Of 8 crystals with the Heusler structure that contain silicon, I want the one whose maximum atomic spin moment is 2.834 μB, within 0.080 μB. Calculations with PBE in CP2K are done for one candidate at a time. The structures used here come from earlier relaxations with PBEsol.

The following table shows the density of states near the Fermi level of the candidates, as obtained in earlier calculations.

<table>
<tr><th>candidate</th><th>DOS within 0.2 eV of the Fermi level (states/eV per atom)</th></tr>
<tr><td>MnRu2Si</td><td>0.56</td></tr>
<tr><td>Co2NiSi</td><td>1.12</td></tr>
<tr><td>Fe2ReSi</td><td>0.67</td></tr>
<tr><td>FeRu2Si</td><td>0.58</td></tr>
<tr><td>MnFe2Si</td><td>0.97</td></tr>
<tr><td>MnCo2Si</td><td>0.29</td></tr>
<tr><td>MnNi2Si</td><td>0.65</td></tr>
<tr><td>FeNi2Si</td><td>0.68</td></tr>
</table>

Earlier results for crystals with the Heusler structure that contain silicon show that those with a higher density of states near the Fermi level mostly have a smaller maximum atomic spin moment. This guides the choice of the next candidate.

1. First candidate: MnNi2Si, with a maximum atomic spin moment of 3.558 μB.
2. Too high, so I pick MnFe2Si, whose density of states near the Fermi level is higher at 0.97 states/eV per atom. Its result is 2.634 μB.
3. Since the value is too low, a lower density of states near the Fermi level is needed. FeNi2Si has 0.68 states/eV per atom and gives 2.828 μB.

So this is the crystal that fits the target of 2.834 μB. The search ends after three runs.